## Following the volume per atom of AlInO3 (R3c) as the biaxial strain in the (0001) plane changes, up to the target value

For AlInO3 (R3c), where does the volume per atom hit 10.62 Å³, to within 0.01 Å³, as we vary the biaxial strain in the (0001) plane? We find out with SevenNet-l3i5 in SevenNet. Now, runs can be done at 0, +0.5, +1 and +1.5 %, but not at any other setting.

Our opening run at 0 % yields 10.56 Å³. What we have so far is too low. Physics helps here: stretching a crystal usually gives it more volume. Following that, the next setting is +1 %, and it gives 10.70 Å³.

Following a straight line through the last two results lands us near +0.43 %. Running at the closest setting, +0.5 %, we get 10.63 Å³. That result is within the tolerance, and the search ends.